We search 9 crystals that contain germanium for a minimum direct gap of 3.124 eV, allowing 0.100 eV. One candidate at a time is calculated with RPBE in GPAW 26.7.0. All calculations start from structures that had been relaxed with PBEsol. The table below lists the mean atomic mass of every candidate, known beforehand.

```
candidate              mean atomic mass (u)
HfSiGe2O8 (C2)                        39.99
Ge2Bi2Te4Se (Cm)                     128.07
ZrHfGeO6 (P3m1)                       48.70
GeO2 (I4_1/amd)                       34.88
SiGeN2O (Cm)                          28.95
SiGePbN4 (I2_12_12_1)                 51.99
SiGeSn4O8 (P3m1)                      50.25
GePbSeS (Pmn2_1)                      97.72
Si2GeSnO8 (P3m1)                      31.29
```

The choice of candidate rests on a trend from earlier results for crystals that contain germanium. Those with a higher mean atomic mass mostly show a smaller minimum direct gap. Starting with SiGeSn4O8, the minimum direct gap comes out as 1.409 eV. Too low, so we move to a lower mean atomic mass. For SiGeN2O, with 28.95 u, the result is 3.723 eV. Linear estimate for the mean atomic mass: about 34.46 u. The nearest remaining candidate, GeO2 at 34.88 u, gives 2.985 eV. This is too low, so the next candidate has a lower mean atomic mass: Si2GeSnO8, at 31.29 u. It gives 3.136 eV. Its value matches the target of 3.124 eV within the tolerance, so this is the crystal we were looking for.